We seek the biaxial strain in the (0001) plane for which the minimum direct gap of ZnS (P3m1) equals 1.750 eV within 0.010 eV. The calculations are done with PBE using GPAW. Runs were possible only at the settings -2.4, -1.2, 0, +1.2 and +2.4 %.

Run one is at -1.2 %, with a result of 2.041 eV. This is too high. One run does not show which direction to go, so a second run is made at -2.4 %. It gives 2.046 eV. The last step went the wrong way. The next run is at 0 %, on the other side. It gives 2.012 eV. The result moved toward the target but fell short. We continue to +1.2 %. This gives 1.888 eV. Fitting a straight line to the last two runs points to about +2.5 %. We take +2.4 % as the nearest option. The result is 1.757 eV. The result is within the tolerance. No further runs are needed.